We wanted to find the pressure at which ZrTiSn2O6 (P4/mmm) had a density of 6.15 g/cm³, give or take 0.02 g/cm³. For that we ran PBEsol in VASP. Only the settings 0, 4, 8 and 12 GPa are admissible for the calculations.

At 8 GPa, the starting point, the calculation gave 6.27 g/cm³. At this point the value was too high. We knew that pressure raises the density, so we moved to 4 GPa, which gave 6.15 g/cm³. This was close enough to 6.15 g/cm³, so no further runs were needed.